### Which pressure gives NiPdPt2Ge4 (Pm) the mean nearest-neighbour distance I want

To find the pressure at which the mean nearest-neighbour distance of NiPdPt2Ge4 (Pm) comes to 2.4479 Å, give or take 0.0010 Å, I did a series of PET-OMat-S runs in UPET 0.3.1. The only settings available for runs are 0, 1.5, 3, 4.5 and 6 GPa.

At 0 GPa the result is 2.4715 Å.

The result so far is too high. Since pressure usually brings the atoms closer together, I moved to 1.5 GPa, which gives 2.4650 Å.

A straight line through the last two runs reaches the target at about 5.4 GPa. The nearest setting available is 6 GPa, which gives 2.4473 Å.

This meets the target of 2.4479 Å within the tolerance, and I stopped after three runs.